**A target minimum direct gap among crystals that contain silicon**

Among 12 crystals that contain silicon, we look for one with a minimum direct gap of 2.854 eV within 0.200 eV. LDA calculations in FLEUR MaX-R8.1 handle one candidate after the other. The calculations start from structures already relaxed with PBE. Below, we list the mean atomic mass that is already known for each candidate.

```
candidate        mean atomic mass (u)
Si5SnC6 (P31m)                  27.60
Hf3Si3N8 (R-3m)                 52.27
SiC (P3m1)                      20.05
Si4GeC5 (Cm)                    24.50
ZnSiN2 (R3m)                    30.37
SiGe (Pmm2)                     50.36
SiPbO3 (R32)                    56.66
SiGe (wurtzite)                 50.36
RuSi (P2_13)                    64.58
Si2Sn (Imm2)                    58.29
ZrSiO4 (I4_1/a)                 30.55
SiO2 (P3_221)                   20.03
```

The search draws on a trend from earlier results: crystals that contain silicon with a higher mean atomic mass mostly have a smaller minimum direct gap. SiGe (wurtzite) comes first and gives a minimum direct gap of 0.271 eV. To raise the value, the next candidate is Si4GeC5, with a lower mean atomic mass of 24.50 u. It gives 1.984 eV. Since the value is too low, we move to a lower mean atomic mass and calculate SiO2 (20.03 u), which yields 5.742 eV. A linear estimate from the last two results places the target near a mean atomic mass of 23.47 u. The closest remaining candidate is SiC, at 20.05 u, which yields 2.812 eV. This is the crystal the search looks for, so the search stops.